The task is to find, among 9 crystals that contain indium, a crystal whose Young's modulus is 53 GPa, to within 2 GPa. Each candidate is calculated in turn with PET-OMat-S in UPET. Each candidate's mean nearest-neighbour distance has been calculated before, and the values are summarised below.

```
candidate         mean nearest-neighbour distance (Å)
Mg2InAu (Pmm2)                                 2.9275
In7As6P (R3m)                                  2.6575
Ga2InAs3 (Imm2)                                2.5192
YInN2 (P3m1)                                   2.2128
In4SbAs2P (Cmmm)                               2.8295
GaInSbP (Pmm2)                                 2.5587
AlIn6Sb2As5 (Cm)                               2.6548
MgZrInNi2 (Cmmm)                               2.6200
GaIn5As2P4 (P1)                                2.5204
```

Since earlier results for crystals that contain indium show that a larger mean nearest-neighbour distance mostly goes with a lower Young's modulus, we can use the mean nearest-neighbour distance to guide the choice.

For the first candidate, AlIn6Sb2As5, the Young's modulus is 62 GPa.

This is too high, so a crystal with a larger mean nearest-neighbour distance comes next: In7As6P, with 2.6575 Å. It gives 68 GPa.

In7As6P does not behave as the rule of thumb predicts, since its result moved away from the target. So other factors besides the mean nearest-neighbour distance play a part, and the search continues. Since the value is too high, we try In4SbAs2P, which has a larger mean nearest-neighbour distance of 2.8295 Å. Result: 52 GPa.

With this result the search ends: this crystal is the one that was looked for.